### The share of Sn replaced by Ge at which Si5Sn3 (Cm) reaches a given volume per atom

At what share of Sn replaced by Ge does the volume per atom of Si5Sn3 (Cm) come to 22.205 Å³, within 0.200 Å³? This is answered by calculations with PET-OMAD-S, carried out in UPET. Calculations exist at 0, 33.3, 66.7, 83.3 and 100 %. Settings in between were not run.

Starting at 0 %, the calculation gives 24.909 Å³. The search started at one end of the available settings. That first value is too high, so the remaining candidates all lie on one side, and 66.7 % comes next. Its result is 22.175 Å³. This is within the tolerance, and the search ends after two runs.